The density of Al3CoCu3 (Imm2) should come to 6.260 g/cm³, within 0.007 g/cm³. Calculations in SIESTA with PBEsol show at which biaxial strain in the (100) plane this happens. Runs are possible only at 0, +0.75, +1.5 and +2.25 %.

At 0 %, the first result is 6.296 g/cm³.

The value so far is too high. Since stretching a crystal usually lowers its density, the next run uses +0.75 %. It gives 6.255 g/cm³.

The value falls within the tolerance. No further run is needed.